Task: among 13 crystals of space group Cmmm, find one with a mean nearest-neighbour distance of 2.00 Å ± 0.03 Å. Candidates are calculated one by one with optB88-vdW in CP2K 2026.2. Known mean atomic masses of the candidates:

```
candidate	mean atomic mass (u)
W2O5	64.0
NbW	138.4
Zr3HfC2N2	63.0
AuAsF4	58.0
W2SiGe	117.1
ZrTa3C4	85.3
ZrHf3C4	84.3
NbSi	60.5
TiWO4	49.3
Ta2O5	63.1
HfSi	103.3
TiMo	71.9
NbSbF8	36.7
```

In earlier results for crystals of space group Cmmm, the mean nearest-neighbour distance is mostly larger where the mean atomic mass is higher. This was taken as a guide for the search among crystals of space group Cmmm.

Starting with NbSi, a mean nearest-neighbour distance of 2.61 Å is obtained. Too high. Next is NbSbF8, whose mean atomic mass is lower (36.7 u). Result: 1.97 Å. This result meets the target of 2.00 Å, so the crystal sought has been found, after two runs.